The task is to find which of 11 crystals of space group P4/nmm has a maximum zone-centre phonon frequency without LO shift of 148.38 cm⁻¹, give or take 10.00 cm⁻¹. Each candidate is calculated in turn with PET-OMAD-S, using UPET.

The table below gives the bulk modulus for each candidate, taken from earlier calculations.

| candidate | bulk modulus (GPa) |
|---|---|
| RbMgBi | 17.9 |
| NaAgTe | 29.7 |
| TiSiSe | 117.2 |
| TiTa2N | 198.4 |
| KCdSb | 22.8 |
| Cu2Sb | 98.3 |
| NaMgBi | 24.1 |
| SrAgTeF | 51.4 |
| KNaTe | 16.4 |
| BaAl2 | 32.7 |
| CaZn2Ge2 | 66.9 |

Previous results for crystals of space group P4/nmm point to a pattern. Those with a higher bulk modulus tend to have a higher maximum zone-centre phonon frequency without LO shift, and this pattern steers the search. We start with CaZn2Ge2. Its maximum zone-centre phonon frequency without LO shift is 259.85 cm⁻¹. This is too high, so the next candidate should have a lower bulk modulus: KCdSb, with 22.8 GPa. It gives 142.77 cm⁻¹. This result is within the tolerance, and so this crystal is the answer to the search.